This part of the report searches for the pressure that gives Sc2Ge2Te3S2 (Cm) a minimum direct gap of 0.784 eV, within 0.030 eV, based on calculations with HSE06 in VASP. The crystal structures used here had already been relaxed with r2SCAN before these calculations were carried out. Only the settings 0, 1.5, 3 and 6 GPa were available for the runs.

A first run was made at 0 GPa and gave 1.310 eV. Run one used an end setting and came out too high. That leaves settings on one side only. Next is 3 GPa, which gives 0.988 eV.

A linear estimate from the last two runs puts the target near 4.9 GPa, so I chose the nearest available setting, 6 GPa, where the result is 0.777 eV. This meets the target of 0.784 eV within the tolerance, which brought the search to an end.

For reference, every run from this search is collected in the following table, in the order they were made.

| pressure (GPa) | minimum direct gap (eV) |
|---|---|
| 0 | 1.310 |
| 3 | 0.988 |
| 6 | 0.777 |